Using r2SCAN in the unnamed plane-wave code, we look for the strain along [010] under uniaxial stress that brings the band gap of AlGa2N3 (Imm2) to 2.904 eV, with a tolerance of 0.006 eV. The available settings are limited to -1, 0, +1 and +2 %.

The first run, at 0 %, gives 2.958 eV. Too high so far. To see which way the value moves, we make a second run at +2 %, which gives 2.852 eV.

A linear estimate from the last two runs points to about +1.0 %. The nearest setting we can use is +1 %, and it gives 2.905 eV. This lies within the tolerance around the target of 2.904 eV, and the search stops after three runs.